Which biaxial strain in the (0001) plane gives ZnCdO2 (P3m1) a density of 5.816 g/cm³, within 0.007 g/cm³? Runs with PET-OMat-S in UPET settle it. The search is limited to 0, +0.75, +1.5 and +2.25 %, as runs at other settings are not possible.

The first run, at 0 %, gives 5.955 g/cm³. The current value is too high. It is known that stretching a crystal usually lowers its density. This points to +1.5 %, and the run there gives 5.859 g/cm³. A straight line through the two latest runs points to about +2.17 %. The run at +2.25 %, closest to it, gives 5.816 g/cm³. This is within the tolerance of the target, so the search ends.